The question is at which strain along [001] under uniaxial stress the minimum direct gap of Ba2LaNbO6 (C2/m) reaches 3.20 eV, within 0.01 eV. I answered it with calculations using vdW-DF-cx in SIESTA. As for the grid, it covers -1.5, 0, +1.5 and +3 % and nothing in between, since no other settings could be run.

Starting at +1.5 %, the result is 3.14 eV. The result falls short, but one point can't tell which way to move. At +3 %, the second run gives 3.10 eV.

Wrong direction. Going to the other side, at -1.5 %, gives 3.19 eV. With that, the target is met within tolerance and no further runs are needed.